Calculations with SevenNet-l3i5, carried out in SevenNet 0.13.0, are used to find the share of O replaced by Se at which ZnO (P4_2/mnm) has a mean nearest-neighbour distance of 2.264 Å, to within 0.020 Å. At settings other than 0, 25, 50, 75 and 100 %, no runs could be done.

A first run is made at 100 %. It gives 2.456 Å. The value from the first run is too high, and that run used the extreme setting. Accordingly, the search continues on the one remaining side with 75 %, which gives 2.259 Å. With this value the tolerance is met, and the search is complete.